The target is a longitudinal speed of sound of 4.189 km/s, with a tolerance of 0.100 km/s, among 11 crystals that contain lanthanum. Each candidate is calculated in turn with r2SCAN in the unnamed code.

Each candidate's mean nearest-neighbour distance comes from earlier calculations and is shown in the following table.

```json
[
  {"candidate": "LaIrGe", "structure": "I4_1md", "mean nearest-neighbour distance (Å)": 2.6680},
  {"candidate": "La3AlN", "structure": "Pm-3m", "mean nearest-neighbour distance (Å)": 2.7606},
  {"candidate": "KLaSn2O6", "structure": "Pmm2", "mean nearest-neighbour distance (Å)": 2.1831},
  {"candidate": "La2MnCdO6", "structure": "R-3", "mean nearest-neighbour distance (Å)": 2.0332},
  {"candidate": "La4BiSb3", "structure": "Pm-3m", "mean nearest-neighbour distance (Å)": 3.2933},
  {"candidate": "KLaZr2O6", "structure": "Fm-3m", "mean nearest-neighbour distance (Å)": 2.2405},
  {"candidate": "LaPtSb", "structure": "P-6m2", "mean nearest-neighbour distance (Å)": 2.8884},
  {"candidate": "LaYGa2O6", "structure": "P4/mmm", "mean nearest-neighbour distance (Å)": 2.0671},
  {"candidate": "LaAs", "structure": "rock salt", "mean nearest-neighbour distance (Å)": 3.1006},
  {"candidate": "LaTaO4", "structure": "P2/c", "mean nearest-neighbour distance (Å)": 2.0026},
  {"candidate": "KLaTi2O6", "structure": "Fm-3m", "mean nearest-neighbour distance (Å)": 2.1123}
]
```

Among crystals that contain lanthanum, a larger mean nearest-neighbour distance has mostly gone with a lower longitudinal speed of sound in earlier results, and the search uses this as a guide. A first calculation for KLaSn2O6 yields a longitudinal speed of sound of 6.814 km/s. The result exceeds the target. Moving to a larger mean nearest-neighbour distance, the next candidate is LaPtSb (2.8884 Å), which gives 3.725 km/s. By a linear estimate from the last two results, the target corresponds to a mean nearest-neighbour distance of about 2.7825 Å. Among those left, La3AlN is nearest with 2.7606 Å. It gives 4.756 km/s. No crystal was found. The search rule, together with the values computed so far, places the wanted mean nearest-neighbour distance between 2.7606 Å and 2.8884 Å. None of the candidates not yet computed lies in this window. For reference, the nearest result was that of LaPtSb: 3.725 km/s.